Goal: the biaxial strain in the (010) plane at which Cs2HgS2 (Pbam) has a volume per atom of 36.583 Å³, within 0.090 Å³. Calculations with PBEsol in VASP 6.6.1. The settings are limited to -2.4, -1.2, 0, +1.2 and +2.4 %.

First run at 0 %: 36.166 Å³. The value is too low. Since stretching a crystal usually gives it more volume, the next setting is +2.4 %, which gives 37.145 Å³. A straight line through the last two runs reaches the target near +1.0 %. The nearest available setting is +1.2 %, which gives 36.637 Å³. This lies within tolerance. No further runs are needed.